Finding a target Debye temperature among crystals that contain zinc

Sought is a crystal among 8 crystals that contain zinc whose Debye temperature is 271.4 K (within 3.0 K). Candidates are calculated one after the other with PET-OMAD-S, using UPET 0.3.1. Already available for all candidates is the mean atomic mass, as listed below.

| candidate | mean atomic mass (u) |
|---|---|
| Zn2Cd2TeSeS2 (P-42_1m) | 78.3 |
| Zn2BeSeS2 (P3m1) | 47.1 |
| Zn5CdTe2Se3S (Cm) | 80.3 |
| Zn4Te3Se (Amm2) | 90.4 |
| ZnBeTeSe (Ima2) | 70.2 |
| ZnTe (zinc blende) | 96.5 |
| Zn3Cd3HgSe7 (R3m) | 91.9 |
| YZn (CsCl type) | 77.1 |

Earlier results for crystals that contain zinc show that those with a higher mean atomic mass mostly have a lower Debye temperature. This was used to guide the choice of candidates.

For Zn5CdTe2Se3S, the first candidate, a Debye temperature of 240.1 K is calculated.

With the result below the target, ZnBeTeSe is calculated next, as its mean atomic mass of 70.2 u is lower. This yields 293.4 K.

Fitting a straight line to the last two results gives a mean atomic mass of about 74.4 u. So YZn is next, at 77.1 u. Its result is 269.8 K.

Since the result lies within the tolerance of the target, the search among the crystals is ended here, after three runs.